The goal is to find the pressure at which the volume per atom for Zr2Sn2SeS7 (P3m1) comes to 22.01 Å³, within 0.06 Å³. I ran PBE+D3(BJ) calculations in VASP 6.6.1 at several settings. For reference, the setup only allows runs at 0, 0.5, 1 and 2 GPa.

First run: 0 GPa, giving 22.68 Å³. As the value is too high and pressure lowers the volume per atom, the search shifts to 0.5 GPa. That run gave 22.33 Å³. A straight line through the last two runs hits the target at about 0.96 GPa. The nearest setting available is 1 GPa, which gives 22.04 Å³. Good enough, as it's inside the tolerance, and the search ends there.

The table below gathers every run from the steps above, in chronological order.

| pressure (GPa) | volume per atom (Å³) |
|---|---|
| 0 | 22.68 |
| 0.5 | 22.33 |
| 1 | 22.04 |